The target is a transverse strain of −0.16 % ± 0.03 % for Mg6ZnO7 (R-3m). The required strain along [0001] under uniaxial stress is found from PET-OMAD-S+D3(BJ) runs in UPET. The accessible settings are restricted to -1.6, -0.8, +0.8 and +1.6 %.

At −1.6 %, the result is 0.30 %. The value is too high. Since a crystal that is stretched in one direction usually shrinks across it, the next setting is −0.8 %, which gives 0.15 %. A straight line through the last two runs reaches the target at about +0.85 %. The nearest available setting, +0.8 %, gives −0.14 %. This meets the target: +0.8 % gives −0.14 %, after three runs in total.